So, for Mg2Zn2CdO5 (R3m), we're looking for the strain along [0001] under uniaxial stress where the minimum direct gap comes out at 0.95 eV, within 0.01 eV. Each run is an r2SCAN calculation in VASP 6.6.1. Before guessing, remember that the setting can only be -3, -1.5, 0, +1.5 and +3 %, because those are the runs we are able to do.

The first run, at 0 %, gives 1.04 eV.
That's too high, and from one run we can't tell which way to move, so the next run is at −3 %. It gives 1.09 eV.
Going that way made it worse, so we switch to +1.5 %, on the other side, and get 1.00 eV.
Put a straight line through the last two results and it crosses the target around +4.0 %. The closest setting on offer is +3 %, which gives 0.95 eV.
Here the result is inside the tolerance, and the search is done after four runs.

Below is every run from the steps above, kept in the order they happened.

```
strain (%),minimum direct gap (eV)
0,1.04
-3,1.09
1.5,1.00
3,0.95
```